We want the biaxial strain in the (001) plane at which the in-plane stress of Zn2PdPt (Pmmm) comes to 3.172 GPa, give or take 0.600 GPa, and we are finding it with WC in SIESTA. For now, the set of settings we can run is limited to -2, -1, +1 and +2 %.

We started at +2 % and got 5.750 GPa.

So far the result is too high. Since more stretching needs more tensile stress, we moved to -1 % next, and that gave -3.067 GPa.

Following a straight line through the last two runs, the target should be near +1.1 %. At +1 %, the nearest setting available, we get 3.179 GPa.

At +1 % we get 3.179 GPa, close enough to 3.172 GPa, and the search ends after three runs.